This search concerns CoH2O2 (P-3m1). We want the biaxial strain in the (0001) plane at which its strain normal to the plane is -1.400 %, within 0.100 %. All runs use rev-vdW-DF2 in VASP 6.6.1. The available settings are -1.6, -0.8, +0.8 and +1.6 %. No other values can be used.

Run 1 is at -0.8 %. We get 0.760 %. The current value is too high. Because a crystal that is stretched in a plane usually gets thinner across it, the next setting is +0.8 %. This run gives -0.727 %. We draw a straight line through the last two results. It meets the target at about +1.52 %. We run at +1.6 %, the closest setting we have, and get -1.431 %. We are close enough to -1.400 % now, so we stop. In total we made three runs.